Which strain along [100] under uniaxial stress brings KNbO3 (P4mm) to the wanted volume per atom?

At which strain along [100] under uniaxial stress does the volume per atom of KNbO3 (P4mm) come to 13.416 Å³, within 0.004 Å³? We run CHGNet 0.3.0+D3(BJ) calculations in the chgnet package to find out. At present the workflow accepts just the settings 0, +0.8, +1.6 and +2.4 %.

At +0.8 %, the first calculation yields 13.374 Å³. The last run leaves the value too low. It is known that stretching a crystal usually gives it more volume. Accordingly, the next run takes +2.4 %, giving 13.417 Å³.

The result matches 13.416 Å³ within the tolerance, and the search stops after two runs. If we interpolate between the runs, exactly 13.416 Å³ falls at about +2.363 %.